### Volume per atom of Mg3BN3 (P4/mmm) against biaxial strain in the (100) plane, aiming for a target value

We want the biaxial strain in the (100) plane that brings the volume per atom of Mg3BN3 (P4/mmm) to 10.78 Å³, give or take 0.03 Å³. Calculations with PET-MAD-S 1.6, run in UPET, are used to find it. The set-up allows -0.75, 0, +0.75 and +1.5 % only, so any answer has to come from one of these.

The first run, at 0 %, gives 10.69 Å³. Because stretching a crystal usually gives it more volume, and the current value is too low, +0.75 % is the setting to try next. It gives 10.84 Å³. Closing this one unmatched. +0.75 % is the closest result (10.84 Å³), but like its neighbour it sits outside the tolerance. Since 10.78 Å³ lies between the results for 0 % and +0.75 %, a straight-line estimate puts it at about +0.45 %.